**Ni3PdSi4 (Pm): setting the volume per atom by biaxial strain in the (001) plane**

Goal of this search: a volume per atom of 12.23 Å³ for Ni3PdSi4 (Pm), with a tolerance of 0.04 Å³. The setting varied is biaxial strain in the (001) plane. Calculations use PBEsol in VASP. We may pick from -3, -1.5, 0, +1.5 and +3 %. No other setting can be run.

Run one is at 0 %. It yields 12.53 Å³. Our value is too high. Because stretching a crystal usually gives it more volume, the search moves toward −3 %. That run gives 12.16 Å³.

Between −3 % and 0 % the target is crossed. So the next run is at −1.5 %. It gives 12.34 Å³. No setting meets the tolerance. The target of 12.23 Å³ lies between the results for −3 % and −1.5 %, which are neighbours. Neither is close enough. The closest is −3 %, with 12.16 Å³. A straight line between the two results reaches the target at about −2.4 %.